Determination of the pressure required for a target volume per atom in LiTaO3 (R3c)

Calculations at the r2SCAN level with the unnamed code were used to find the pressure for which the volume per atom of LiTaO3 (R3c) equals 10.01 Å³ to within 0.03 Å³. No runs are possible at settings other than 0, 0.7, 3, 5 and 7.5 GPa.

At 0.7 GPa, a value of 10.45 Å³ was obtained.

The value obtained so far was too high. Since pressure lowers the volume per atom, the search moved to 5 GPa, which gave 10.15 Å³.

A linear estimate from the previous two runs suggests 7.01 GPa. Accordingly, 7.5 GPa was chosen as the nearest available setting, yielding 9.99 Å³.

This is within the tolerance, and the search was therefore ended.